### Crystals that contain erbium screened for a given net spin moment per atom

The question is which of 16 crystals that contain erbium has a net spin moment per atom of 0.30 μB, within 0.03 μB. The net spin moment per atom is calculated for one candidate at a time with PBE in VASP.

Values of density of states near the Fermi level, known for each candidate from previous calculations, are summarised in the following table.

\begin{tabular}{lrr}
\hline
candidate & structure & DOS within 0.2 eV of the Fermi level (states/eV per atom) \\
\hline
ErAuSn & half-Heusler & 1.920 \\
ErFeNiSi2 & I-4m2 & 2.137 \\
ErNiCuSi2 & I-4m2 & 1.107 \\
ErAs & rock salt & 3.583 \\
ErS & rock salt & 3.610 \\
ErH2 & fluorite & 2.355 \\
ErAlAu & half-Heusler & 2.365 \\
ErS & NiAs type & 2.786 \\
ErZn & CsCl type & 2.385 \\
ErLu & WC type & 4.456 \\
K3ErI6 & Fm-3m & 0.853 \\
ErS & zinc blende & 3.739 \\
ErBi & rock salt & 3.809 \\
ErSb & rock salt & 3.739 \\
ErS & P6\_3/mmc & 2.825 \\
ErCo4Si & P-6m2 & 1.754 \\
\hline
\end{tabular}

The candidates were chosen with the help of a trend seen in earlier results for crystals that contain erbium: where the density of states near the Fermi level is higher, the net spin moment per atom is mostly larger as well. First, ErS (P6_3/mmc) is tried, giving 1.11 μB. The value lies above the target, and a candidate with a lower density of states near the Fermi level is taken: K3ErI6 (0.853 states/eV per atom), which gives 0.30 μB. This crystal matches the target of 0.30 μB within the tolerance and is taken as the result of the search.